Search for the share of Pt replaced by Ir at which Pt (fcc) reaches a set heat capacity at 300 K

At which share of Pt replaced by Ir does the heat capacity at 300 K of Pt (fcc) come to 24.8 J/(K·mol of atoms), within 0.1 J/(K·mol of atoms)? I settle this with PBEsol calculations in Quantum ESPRESSO. The set of settings I can compute is fixed to 0, 25, 50, 75 and 100 %, and no other setting can be checked.

Run 1 is at 25 %. It gives 25.6 J/(K·mol of atoms).

With the value above the target and only one run done, I probe at 75 %. The result is 25.2 J/(K·mol of atoms).

The direction was right, but the step too short. At 100 %, further on, the result is 24.9 J/(K·mol of atoms).

The result lies within the tolerance. I end the search after three runs.

I list the complete sequence of runs below, in the order in which I performed them.

| share replaced (%) | isobaric heat capacity at 300 K (J/(K·mol of atoms)) |
|---|---|
| 25 | 25.6 |
| 75 | 25.2 |
| 100 | 24.9 |